For Al2O3 (R-3c), the biaxial strain in the (0001) plane was sought at which the minimum direct gap equalled 8.9 eV to within 0.1 eV. The minimum direct gap was calculated with PBE0@PBE using GPAW. The atomic positions and cell shapes were taken from an earlier relaxation with PBE. Runs were possible only at the following settings: -2, -1, 0, +1 and +2 %.

The initial setting was +1 %, for which 8.2 eV was obtained. Being too low, the result called for a second run, since one run alone did not indicate the direction. At −1 %, the value was 8.7 eV. A linear estimate put the target at approximately −1.8 %. The closest setting that could be used was −2 %, where the result was 8.9 eV. This met the target of 8.9 eV within the tolerance, and no further runs were made.